Setting the mean nearest-neighbour distance of NaLuC4 (Cm) by strain along [100] under uniaxial stress

This search determines the strain along [100] under uniaxial stress that brings the mean nearest-neighbour distance of NaLuC4 (Cm) to 1.6692 Å (tolerance 0.0005 Å). Each run is a PBEsol calculation in VASP 6.6.1. Runs are available only at -2, -1, 0, +1 and +2 %.

A first calculation at -1 % yields 1.6645 Å. The result so far is too low. Since stretching a crystal usually moves its atoms apart, the next run uses 0 %, which gives 1.6668 Å. From the last two runs, a straight line places the target at roughly +1.0 %, so the nearest available setting, +1 %, is run next and gives 1.6694 Å. The value falls inside the tolerance, and the search ends here.